**The biaxial strain in the (0001) plane at which Ga5As4P (R3m) reaches a set band gap**

Runs with PBE in CP2K are used to find the biaxial strain in the (0001) plane at which Ga5As4P (R3m) reaches a band gap of 0.36 eV. A deviation of up to 0.01 eV is accepted. Calculations are available only at -1, -0.5, 0, +0.5 and +1 %.

The first run is at -1 %. It gives 0.39 eV.

The first run used an extreme setting. Its value was too high. Only settings on one side remain. The next run uses 0 %. It gives 0.32 eV.

A straight line through the last two runs reaches the target at about -0.57 %. The nearest available setting is -0.5 %. It gives 0.36 eV.

This value is close enough to the target. The search is complete.